Finding a crystal with a wanted formation energy among crystals of space group Amm2 that contain rhenium

We searched 11 crystals of space group Amm2 that contain rhenium for a formation energy of -0.19 eV/atom within 0.03 eV/atom, calculating one candidate at a time with PBEsol in VASP 6.6.1. From earlier calculations, the candidates have the following mean nearest-neighbour distances:

| candidate | mean nearest-neighbour distance (Å) |
|---|---|
| Fe3Pd2Re3 | 2.5262 |
| Mn5Pt2Re | 2.4292 |
| ReSnO5 | 1.8942 |
| Cr3Pt2Re3 | 2.5343 |
| Y2Re4GeSnC2 | 2.2270 |
| Fe3Ni2Re3 | 2.5067 |
| TaReW | 2.7259 |
| Y2AlRe2Sb | 2.7117 |
| Y2GaRe4GeC2 | 2.2121 |
| Mn3Pt2Re3 | 2.5045 |
| TaReMoP3 | 2.4501 |

The choice is guided by earlier results for crystals of space group Amm2 that contain rhenium: where the mean nearest-neighbour distance is larger, the formation energy is mostly higher.

First up is Cr3Pt2Re3: -0.12 eV/atom. Since the value is too high, we pick Mn3Pt2Re3 with its smaller mean nearest-neighbour distance (2.5045 Å) and obtain -0.18 eV/atom. That matches -0.19 eV/atom within tolerance, and this crystal is the one looked for, found after two runs.